Screening crystals of space group Immm by longitudinal speed of sound

The question for this part of the work was which of 13 crystals of space group Immm reaches a longitudinal speed of sound of 7.77 km/s, within 0.20 km/s. We answered it with PBEsol calculations in Quantum ESPRESSO, one candidate after another. For each candidate we already had the mean atomic mass, as shown in the following table.

\begin{tabular}{lr}
\hline
candidate & mean atomic mass (u) \\
\hline
TiNb2C3 & 45.0 \\
VPd2 & 87.9 \\
NaO & 19.5 \\
AlIn2N3 & 49.8 \\
Sn3PbO8 & 57.6 \\
Sc2TeS2 & 56.3 \\
Al2GaN3 & 27.6 \\
LiC & 9.5 \\
Sc2TaNbO8 & 41.0 \\
Cu2Pt & 107.4 \\
FeW2B2 & 89.0 \\
MgPb2S3 & 89.1 \\
RbO & 50.7 \\
\hline
\end{tabular}

Since earlier work on crystals of space group Immm found that a higher mean atomic mass usually accompanies a lower longitudinal speed of sound, the candidates were chosen with this in mind. The first candidate was FeW2B2, whose longitudinal speed of sound came out as 6.68 km/s. As that fell short of the target, VPd2 followed, a crystal with a lower mean atomic mass (87.9 u), and it gave 5.75 km/s. With VPd2, the result moved away from the target instead of toward it, a reminder that the mean atomic mass does not decide everything. The search continued. Since the value lay below the target, the next candidate was Sc2TeS2, which has a lower mean atomic mass of 56.3 u, and its calculation returned 5.00 km/s. Against our expectation, Sc2TeS2 took us further from the target, which shows that the mean atomic mass is not the only factor involved. The search went on nonetheless. Since the value lay below the target, the next candidate was LiC, which has a lower mean atomic mass of 9.5 u, and its calculation returned 7.79 km/s. That matches the target of 7.77 km/s, and the search was complete.